**Which of the crystals that contain germanium has the wanted minimum direct gap?**

GLLB-SC calculations in GPAW 26.7.0, done one candidate at a time, are used to find which of 13 crystals that contain germanium has a minimum direct gap within 0.30 eV of 2.62 eV. The crystal structures used here had been relaxed beforehand with r2SCAN.

For all candidates, the mean atomic mass is known in advance:

| candidate | mean atomic mass (u) |
|---|---|
| SiGe5 (I-4m2) | 65.2 |
| BaSrGe (half-Heusler) | 99.2 |
| Si3Ge4Sn (Pmm2) | 61.7 |
| Mg2SiGeO6 (Cm) | 24.5 |
| GeSnTe2 (Cm) | 111.6 |
| Si7Ge (Cm) | 33.7 |
| SiGeO4 (Imm2) | 27.5 |
| GeSnN2 (Ima2) | 54.8 |
| Ge3Sn3N8 (C2) | 49.0 |
| ZrSi2GeO8 (P3) | 29.0 |
| Si3Ge (Cmcm) | 39.2 |
| HfSi2GeO8 (P3m1) | 36.3 |
| Si3GeO8 (P-4) | 23.7 |

We can use a trend from earlier results for crystals that contain germanium: those with a higher mean atomic mass mostly show a smaller minimum direct gap.

GeSnN2 is the first candidate. Its result is 2.08 eV. Since the result is below the target, the next candidate should have a lower mean atomic mass. We choose Ge3Sn3N8 (49.0 u), which gives 1.75 eV. Contrary to the rule of thumb, Ge3Sn3N8 takes us away from the target. More than the mean atomic mass is at play, so the search continues. Since the result is below the target, the next candidate should have a lower mean atomic mass. We choose Si3Ge (39.2 u), which gives 0.92 eV. With Si3Ge, the result moved the wrong way. The rule of thumb is only a rough guide, and the mean atomic mass is not all that matters. We carry on. Because the last result is too low, the next choice is Mg2SiGeO6, a crystal with a lower mean atomic mass (24.5 u). It gives 2.82 eV. This crystal therefore meets the target of 2.62 eV, and the search is complete.